**Which of the crystals that contain scandium has the wanted volume per atom**

I want to find, among 11 crystals that contain scandium, one with a volume per atom of 11.80 Å³ within 0.40 Å³. Each candidate is calculated separately with SevenNet-l3i5 in SevenNet. Known in advance is the mean atomic mass of each candidate, as follows.

```
candidate	mean atomic mass (u)
YScIn2N4 (Cm)	52
Sc2ZnPb (P4/mmm)	91
Sc4InN5 (Immm)	36
ScAlIn2N4 (Cm)	45
Y4MgScIr2 (R-3m)	101
ScTiO3 (R-3c)	28
MgScInC (P-6m2)	49
Y2ScNbO7 (Cm)	39
LiSc2AuO4 (C2/m)	45
Sc2AlN3 (Cmc2_1)	26
LaY2ScO6 (P3m1)	46
```

In earlier results for crystals that contain scandium, the volume per atom is mostly larger when the mean atomic mass is higher. This tells me which candidate to try. I start with LiSc2AuO4, whose volume per atom comes out as 13.63 Å³. The result is above the target. Next I try Y2ScNbO7, whose mean atomic mass is lower (39 u), and obtain 16.28 Å³. Contrary to the rule of thumb, Y2ScNbO7 brings me further from the target. I note that the mean atomic mass is not all that counts and carry on. To bring the value down I need a lower mean atomic mass, so I calculate ScTiO3 (28 u) and find 11.10 Å³. The result is below the target. Next I try Sc4InN5, whose mean atomic mass is higher (36 u), and obtain 11.83 Å³. That matches the target of 11.80 Å³ within the tolerance, so I stop here.